# Among crystals that contain silver, a crystal with the wanted Fermi velocity

Goal: find, among 12 crystals that contain silver, a crystal whose Fermi velocity is 5.561 ×10⁵ m/s give or take 0.300 ×10⁵ m/s. Method: MS2, code: VASP 6.6.1, one crystal per run. Before these calculations, all structures had been relaxed with PBEsol. For every candidate we already know the mean atomic mass. It is listed below.

| candidate | structure | mean atomic mass (u) |
|---|---|---|
| InAgAu2 | P3m1 | 154.16 |
| In2AgN | P4/mmm | 87.88 |
| AgW | Cmme | 145.86 |
| Na2AgN | P4/mmm | 41.96 |
| AgAu2Sn | P-6m2 | 155.13 |
| CoCuAg2 | Pmm2 | 84.55 |
| LiAg2Bi | Heusler | 107.92 |
| CuAg2Sn | Heusler | 99.50 |
| NiAg | R-3m | 83.28 |
| AgMo | Cmme | 101.91 |
| AgHg2N | P4/mmm | 130.76 |
| TiInAg2 | Heusler | 94.61 |

Among crystals that contain silver, a higher mean atomic mass mostly goes with a higher Fermi velocity, according to earlier results. This tells us where to look first.

1. We begin with LiAg2Bi and obtain 8.240 ×10⁵ m/s.
2. Too high. The next candidate is NiAg, with a lower mean atomic mass of 83.28 u, and it gives 3.200 ×10⁵ m/s.
3. A straight line through the last two results puts the target at a mean atomic mass of about 94.82 u. Of the candidates left, TiInAg2 comes nearest (94.61 u), and it gives 4.033 ×10⁵ m/s.
4. Fitting a straight line to the last two results gives an estimated mean atomic mass of 115.39 u. AgMo, at 101.91 u, is the best match left. It yields 5.767 ×10⁵ m/s.

That meets the target of 5.561 ×10⁵ m/s within the tolerance, and the search stops here.